We look for the share of Ge replaced by Sn that brings the formation energy of Ge3N4 (P6_3/m) to 0.1381 eV/atom, with a tolerance of 0.0200 eV/atom. The calculations use r2SCAN as implemented in the unnamed plane-wave code. The choice is restricted to the settings 0, 33.3, 66.7, 83.3 and 100 %, since runs are possible at these values only.

We start at 33.3 %, which gives -0.0009 eV/atom.

The result lies below the target. To learn which way to go, we add a run at 66.7 %, which gives 0.1242 eV/atom. The result falls within the tolerance, which completes the search in two runs.